# Identification of a crystal with a target effective hole mass among crystals of 5 elements

The question to be answered is which of 11 crystals of 5 elements has an effective hole mass of 1.24 mₑ, within 0.10 mₑ. The effective hole mass is calculated for one candidate at a time with r2SCAN in GPAW. The crystal structures had been relaxed with PBE before these calculations were made.

Earlier calculations provide the band gap for every candidate, as given in the following table.

| candidate | structure | band gap (eV) |
|---|---|---|
| BaSrSnPbO6 | P3m1 | 2.088 |
| Al2GaB3P3N3 | P31m | 1.331 |
| Al4Ga2SbAs4P | C222 | 1.429 |
| AlGa2In3As4P2 | C222 | 0.730 |
| AlGa2B3P3N3 | P31m | 1.026 |
| Li2ZnSiGeO6 | P2 | 3.959 |
| Sr2Bi2BrClO4 | Amm2 | 3.720 |
| KBe2BO3F2 | R32 | 6.621 |
| CsKAgSbCl6 | F-43m | 1.653 |
| Al2GaIn3As4P2 | C2 | 1.014 |
| BaSrZrTiO6 | F-43m | 2.799 |

Earlier results for crystals of 5 elements show a tendency for a larger band gap to go with a larger effective hole mass, and this tendency guides the search. The first candidate is CsKAgSbCl6, and its effective hole mass is found to be 0.42 mₑ. A value below the target calls for a crystal with a larger band gap. The choice falls on BaSrZrTiO6 (2.799 eV), which yields 1.24 mₑ. The search is concluded here, as this crystal gives the required value.